The task: find the biaxial strain in the (110) plane at which MnTe2 (Pa-3) has a volume per atom of 26.21 Å³, give or take 0.10 Å³. Calculations with MACE-MPA-0, run in MACE 0.3.16, will answer it. For this question, the allowed settings are -1.5, 0, +1.5 and +3 %. A run at any other setting is not possible.

At 0 %, the first run comes out at 25.01 Å³.

So far the value is too low. Since stretching a crystal usually gives it more volume, the next setting should lie on the side this points to, so we try +1.5 %. It gives 25.66 Å³.

Using a straight line through the two latest results, the estimate is about +2.8 %. The closest setting we can use is +3 %, and it yields 26.26 Å³.

We are now within the tolerance, which ends the search after three runs.